Finding the biaxial strain in the (001) plane that gives InP (zinc blende) a chosen maximum zone-centre phonon frequency without LO shift

Using LAMMPS with Vashishta, we search for the biaxial strain in the (001) plane at which InP (zinc blende) reaches a maximum zone-centre phonon frequency without LO shift of 330.83 cm⁻¹, within 1.00 cm⁻¹. Calculations are available only at the following settings: -2, -1, 0, +1 and +2 %.

A first run at +2 % yields 306.49 cm⁻¹.

Since the first run already sat at one end of the range of settings and its value was too low, the remaining candidates all lie on one side of it. Of these, +1 % comes next, and it gives 313.78 cm⁻¹.

A linear estimate from the last two runs puts the target at about -1.3 %. The nearest setting we can use is -1 %, and it gives 327.62 cm⁻¹.

Since the last step helped but did not go far enough, the next run is at -2 %. It gives 333.65 cm⁻¹.

The results for -2 % and -1 % enclose the target of 330.83 cm⁻¹. These two settings are neighbours, so there is nothing in between to try, and neither result lies within the tolerance. The closest result is the one for -2 %, namely 333.65 cm⁻¹. On a straight line between the two, the target corresponds to roughly -1.5 %.

The runs described above are set out in the next table, in the same order in which they were carried out.

| strain (%) | max. phonon at Γ, no LO shift (cm⁻¹) |
|---|---|
| 2 | 306.49 |
| 1 | 313.78 |
| -1 | 327.62 |
| -2 | 333.65 |